The aim was to find the thickness of a film with (001) faces at which the mean nearest-neighbour distance of Ta2ZnO6 (P4_2/mnm) reached 1.865 Å within 0.003 Å. This was determined from HSE06 calculations in VASP. The grid of settings comprised 4.6, 9.2, 13.7 and 18.3 Å only.

The first run, at 13.7 Å, gave 1.913 Å. A second run was needed to determine the direction, because the value was too high. At 18.3 Å it gave 1.925 Å. As the last step had increased the distance to the target, the next run was made at 4.6 Å instead, with the result 1.857 Å. With the target between the values obtained at 4.6 Å and 13.7 Å, a run at the intermediate setting 9.2 Å was performed, yielding 1.866 Å. With this result inside the tolerance, the search ended.

In the order of execution, the runs described in this section were as follows.

| thickness (Å) | mean nearest-neighbour distance (Å) |
|---|---|
| 13.7 | 1.913 |
| 18.3 | 1.925 |
| 4.6 | 1.857 |
| 9.2 | 1.866 |